We look for the strain along [1-100] under uniaxial stress that gives Zr2Mo2SiC3 (P6_3mc) a volume per atom of 12.913 Å³, within 0.005 Å³. Each run is a PET-MAD-S 1.6 calculation in UPET 0.3.1. Runs were possible at a fixed set of settings only. These were -0.75, 0, +0.75 and +1.5 %.

We start at 0 %. The result is 12.943 Å³.

The search tries -0.75 % next and gets 12.910 Å³. The reason for this choice is simple. The value was too high, and stretching a crystal usually gives it more volume.

That meets the target of 12.913 Å³, so the search is over.

Exactly 12.913 Å³ would lie near -0.682 %, if we interpolate between the runs.